Goal: one of 12 films with (100) faces with an electron affinity of 4.4 eV, within 0.1 eV. Candidates are calculated singly with PBE in CP2K. The geometries come from a prior relaxation carried out with LDA.

For each candidate, the band gap from earlier calculations is:

```
candidate         crystal structure    film  band gap (eV)
Cs2TiIBrCl4(100)               I4mm  14.8 Å            1.3
Ga2InAs3(100)                  Imm2   8.1 Å            1.0
Li3AlGa2O6(100)                C2/m  12.9 Å            2.2
SrTiO3(100)                  I4/mcm   5.4 Å            3.3
ZrO2(100)                    Pca2_1   7.8 Å            3.7
Ga2S3(100)                     Imm2  12.6 Å            1.9
RbGaF4(100)                   I-4m2  11.1 Å            5.1
Zr2TeSO2(100)                  P2_1  11.6 Å            1.0
ScIn3Te4(100)                 I-42m   8.3 Å            0.6
ZrTi3O8(100)                   Cmmm   9.7 Å            1.6
CaMoS2Cl(100)                 I-4m2   7.6 Å            0.2
Sc2SeS2(100)                  I-4m2   7.5 Å            0.4
```

The choice follows what earlier results show for films with (100) faces, namely that the electron affinity tends to fall as the band gap rises.

The first candidate is Li3AlGa2O6(100), with an electron affinity of 3.0 eV. Below the target. A crystal with a smaller band gap comes next, CaMoS2Cl(100) with 0.2 eV, giving 4.9 eV. From the last two results, a linear estimate puts the target at a band gap of about 0.7 eV. Among the remaining crystals, ScIn3Te4(100) is closest with 0.6 eV. It gives 4.4 eV. With this crystal the search is complete after three runs.